At what share of Ir replaced by Rh does the lattice parameter a of Co3Ir (P-6m2) reach 2.599 Å, to within 0.001 Å? We answer this with calculations using PET-OMat-S in UPET 0.3.1. The choice is restricted to 0, 33.3, 66.7 and 100 %, since these are the only settings at which a run can be made.

Starting at 33.3 %, we find 2.609 Å. The value is too high, but from one run we cannot tell the direction. So we try 100 %, which gives 2.591 Å.

By a straight-line estimate from the two latest runs, we need about 70 %. The closest setting is 66.7 %, which gives 2.599 Å. We have our answer: 66.7 %, giving 2.599 Å. It took three runs to get there.